At which pressure does Ge5PbC2 (P3m1) reach a density of 7.3 g/cm³, to within 0.1 g/cm³? This is settled by PBEsol calculations run in GPAW. We can run at 0, 4, 8 and 16 GPa, with nothing in between.

At 0 GPa, the first calculation returns 7.0 g/cm³.

Because pressure raises the density, a value that is too low means stepping toward 8 GPa. Result: 7.6 g/cm³.

The target should fall at about 4.0 GPa, going by a straight line through the last two runs. 4 GPa is the nearest available choice and gives 7.3 g/cm³.

That is within tolerance, so the search stops here.